# Which biaxial strain in the (110) plane gives FeNi (P4/nmm) the density we want

The question here is at which biaxial strain in the (110) plane the density of FeNi (P4/nmm) reaches 8.382 g/cm³, within 0.008 g/cm³. We answer it with PBE calculations in VASP. Only a fixed set of settings is available for runs, namely -2, -1, 0, +1 and +2 %.

We start at 0 % and get 8.428 g/cm³.

Running +1 % next gives 8.387 g/cm³. The choice of side comes from the fact that stretching a crystal usually lowers its density, and the value before it was too high.

With that, the result is inside the tolerance and no further runs are needed.